**Search over pressure for a set lattice parameter a in BaZrAl2O6 (P2_1/m)**

Question: which pressure brings the lattice parameter a of BaZrAl2O6 (P2_1/m) to 5.2898 Å, within 0.0020 Å? Method: rigid-ion Morse in LAMMPS 22 Jul 2025. Calculations can be run at 0, 1.5, 3 and 6 GPa and at no other settings.

The search starts at 0 GPa. The result there is 5.3294 Å. The value so far is too high. It is known that pressure usually shortens the lattice parameters. The next setting is therefore 3 GPa. It gives 5.3050 Å. A straight line through the last two runs reaches the target at about 4.9 GPa. The nearest available setting is 6 GPa. It gives 5.2887 Å. The result meets the target within the tolerance. No further runs are needed.